## Finding a crystal of the right band gap among crystals of three elements

The task is to find which of 11 crystals of three elements has a band gap of 4.52 eV, within 0.20 eV. The band gap is calculated for one candidate at a time, with HSEsol in VASP. All structures had been relaxed with PBEsol before the properties were calculated with a different method. Each candidate's mean atomic mass is known already. These values are listed below.

```
candidate,structure,mean atomic mass (u)
Mg2TeSe,Pmn2_1,63.80
Pb2TeSe,P-4m2,155.24
ZrSiO4,F-43m,30.55
WMoSe6,P4mm,94.20
InBN2,P3m1,38.41
BaZrO3,I4/mcm,55.31
TaInO4,P2/c,59.96
LiCuBr2,Pmn2_1,57.57
LaAlO3,P-6m2,42.78
Ag5AsS4,Cmc2_1,74.25
ZrSi5N8,F-43m,24.55
```

To decide which candidate to try, we rely on earlier results for crystals of three elements, in which those with a higher mean atomic mass mostly have a smaller band gap. Beginning with Pb2TeSe, we find a band gap of 0.58 eV. Since the result is below the target, we turn to a crystal with a lower mean atomic mass, namely Ag5AsS4 (74.25 u). It gives 1.66 eV. That is too low, so the next candidate should have a lower mean atomic mass: ZrSi5N8, with 24.55 u, which gives 4.40 eV. The search is thus finished after three runs, since this crystal is the one we set out to find.